Search over pressure for a wanted density of WMoO6 (P4/mmm)

It was to be found at which pressure the density of WMoO6 (P4/mmm) comes to 5.865 g/cm³, within 0.010 g/cm³. For this, calculations were run with LDA in VASP. The settings at which runs are possible are limited to 0, 2.5, 5 and 7.5 GPa.

The first run, at 0 GPa, gave 5.774 g/cm³.

The run so far gave a value that is too low, and pressure raises the density. This points towards 2.5 GPa, which was run next and gave 5.831 g/cm³.

A straight line through the last two results gives about 4.0 GPa for the target. The nearest available setting is 5 GPa, which gave 5.887 g/cm³.

No setting was found that meets the tolerance. The target of 5.865 g/cm³ lies between the results for the neighbouring settings 2.5 GPa and 5 GPa, but neither is close enough. The closest is 5 GPa, with 5.887 g/cm³. A straight line between the two results reaches the target at about 4.0 GPa.